Using PBE+D3 in CP2K, we look for the biaxial strain in the (001) plane at which AlCl3 (C2/m) has a strain normal to the plane of 0.66 %, give or take 0.06 %. In this workflow the setting can take the values -2.4, -1.2, +1.2 and +2.4 % and nothing in between.

The first run, at −1.2 %, gives 0.31 %. So far the result is too low, and a crystal that is stretched in a plane usually gets thinner across it. The search therefore moves to −2.4 %, on the side that corrects this, and obtains 0.63 %. The value of 0.63 % at −2.4 % lies within the tolerance, so we stop here. It took two runs to reach 0.66 %.